Sought: the biaxial strain in the (0001) plane at which the in-plane stress of GaAlN2 (R-3m) reaches 6.48 GPa, within 1.00 GPa. This is answered by calculations with PET-MAD-S 1.6 in UPET 0.3.1. Runs are restricted to the settings -2, -1, +1 and +2 %.

The search begins at −1 %, which gives −7.02 GPa. The value so far is too low. Since more stretching needs more tensile stress, +2 % was run next. It gave 12.61 GPa.

A straight line through the two latest results meets the target at about +1.1 %. The setting +1 % is taken as nearest and gives 6.52 GPa. With this, the target of 6.48 GPa is matched within the tolerance. The search ends here.